### A search among crystals that contain bismuth for a given mean nearest-neighbour distance

The task is to identify, among 13 crystals that contain bismuth, one with a mean nearest-neighbour distance of 2.4484 Å within 0.0400 Å. Calculations with optB88-vdW in SIESTA are carried out for one candidate at a time.

The search can draw on the mean atomic mass, which is known for each candidate and listed below.

```
candidate,structure,mean atomic mass (u)
YPtBi,half-Heusler,164.3
Bi4TeSe2S3,P2/m,121.8
Ge2Bi4Te5Se3,R3m,132.6
NbRuBi,half-Heusler,134.3
CaZnBiF,P4/nmm,83.4
V2Fe2BiAs,P-4m2,82.9
CaHgBiF,P4/nmm,117.2
PdBiSe,P2_13,131.5
Li2NbBiO6,R3,41.2
CoBiSO2,Pmm2,66.4
Ba2NbBiO6,I4/m,67.3
GeBi4Te7,P-3m1,150.1
Ga2BiBr,P-6m2,107.1
```

Among crystals that contain bismuth, earlier results indicate that a higher mean atomic mass mostly goes with a larger mean nearest-neighbour distance. The selection of candidates is guided accordingly.

The search started from NbRuBi, for which the calculated mean nearest-neighbour distance is 2.7429 Å.

As the value is too high, the search moved to a lower mean atomic mass, taking Ga2BiBr (107.1 u). The outcome was 2.7533 Å.

The result for Ga2BiBr moved away from the target, contrary to the rule of thumb, which indicates that mean atomic mass is not the only factor. The search continues. As the value is too high, the search moved to a lower mean atomic mass, taking Ba2NbBiO6 (67.3 u). The outcome was 2.2024 Å.

Joining the last two results by a straight line gives a mean atomic mass of about 85.1 u for the target. Among those left, CaZnBiF (83.4 u) is nearest, and its result was 2.6113 Å.

From a linear estimate through the last two points, a mean atomic mass of about 77.0 u is expected to meet the target. V2Fe2BiAs, with 82.9 u, lies closest, and it gave 2.4658 Å.

This crystal meets the requirement, and the search is accordingly closed.